Which of 14 crystals that contain zinc has a minimum direct gap of 0.473 eV, within 0.100 eV? I calculate the minimum direct gap with WC in FLEUR MaX-R8.1, one candidate at a time. The crystal structures used here had been relaxed beforehand with PBE.

The table below lists the mean atomic mass of each candidate, which is already known.

```
candidate,structure,mean atomic mass (u)
KNaZn2F6,Fm-3m,31
MgZnF4,Cmmm,28
ZnSiN2,P3m1,30
MgZnO2,P-4m2,30
Mg3ZnO4,Pm-3m,25
ZnBeO2,P3m1,27
CaZnF4,P4/mmm,30
Mg8ZnCdO10,R-3m,27
ZnCd2Te3,I-4m2,112
ZnSiN2,R-3m,30
MgZnCdO3,Imm2,42
Zn5Se3S2,I-4m2,63
ZnCd3SeS3,P3m1,72
ZnPbTeSe,P3m1,120
```

For crystals that contain zinc, earlier results link a higher mean atomic mass to a lower value of minimum direct gap in most cases. I pick candidates with this in mind. I start with ZnSiN2 (R-3m), which gives 2.656 eV. That is too high, so I take a crystal with a higher mean atomic mass next: ZnCd3SeS3, whose mean atomic mass is 72 u. It gives 0.914 eV. Too high, so I move to a higher mean atomic mass and pick ZnCd2Te3 (112 u). The result is 0.532 eV. The result lies within the tolerance, so this crystal is the one sought.